Here's the question: at which strain along a shortest lattice vector under uniaxial stress does the minimum direct gap of WSeS (single layer) reach 1.813 eV, to within 0.008 eV? We answer it with WC calculations in PySCF 2.15.1. These calculations start from structures relaxed earlier with another method, namely PBEsol. The runs available to us cover -0.75, 0, +0.75 and +1.5 %, and nothing in between.

At 0 %, the first calculation comes out at 1.879 eV. Too high, then. With a single point there's no telling which direction helps, so we try +0.75 % and get 1.837 eV. A straight line through the last two runs hits the target at about +1.18 %. The nearest available setting is +1.5 %, and there we get 1.799 eV. That leaves us with no match. The neighbours +0.75 % and +1.5 % straddle 1.813 eV without either meeting the tolerance. Closest is +1.5 %, with 1.799 eV. If we just draw a straight line between their results, it reaches 1.813 eV around +1.22 %.